# Searching crystals of space group R-3m for a chosen effective electron mass

We want to find, among 10 crystals of space group R-3m, a crystal whose effective electron mass is 0.784 mₑ, allowing 0.030 mₑ. The effective electron mass is calculated for one candidate after another with PBEsol in SIESTA.

From earlier calculations we already know the minimum direct gap of every candidate. They are collected here.

```json
[
  {"candidate": "Li4MgP2", "minimum direct gap (eV)": 0.75},
  {"candidate": "ScAgO2", "minimum direct gap (eV)": 2.81},
  {"candidate": "BaSrF4", "minimum direct gap (eV)": 6.77},
  {"candidate": "KNaI2O8", "minimum direct gap (eV)": 2.35},
  {"candidate": "Y2ScInN4", "minimum direct gap (eV)": 1.43},
  {"candidate": "LiSbTe2", "minimum direct gap (eV)": 0.73},
  {"candidate": "Zr4HfO10", "minimum direct gap (eV)": 3.65},
  {"candidate": "ScAl2InN4", "minimum direct gap (eV)": 2.32},
  {"candidate": "KICl2", "minimum direct gap (eV)": 2.15},
  {"candidate": "KLuS2", "minimum direct gap (eV)": 2.92}
]
```

In earlier results for crystals of space group R-3m, the minimum direct gap and the effective electron mass mostly rise together: a larger minimum direct gap tends to come with a larger effective electron mass. This informs which candidate we take. The first candidate is LiSbTe2, and its effective electron mass comes out as 0.141 mₑ. Since the value is too low, we pick a candidate with a larger minimum direct gap. That is Zr4HfO10, at 3.65 eV, which yields 0.796 mₑ. That matches the target of 0.784 mₑ, so this crystal is the one sought.